The target is a volume per atom of 31.35 Å³ for ZnSnPbSe4 (I-4), with a tolerance of 0.03 Å³. The setting varied is strain along [001] under uniaxial stress. Each run is an r2SCAN calculation in the unnamed plane-wave code. Only -2, -1, 0, +1 and +2 % can be used as settings.

The first run, at 0 %, gives 31.49 Å³. The last result was too high. The choice of the next setting follows from the fact that stretching a crystal usually gives it more volume. That setting is -2 %. It yields 31.18 Å³. A linear estimate from the last two runs puts the target near -0.9 %. The run is made at -1 %, the closest available setting. The result is 31.34 Å³. The result meets the target within the tolerance. No further runs are needed.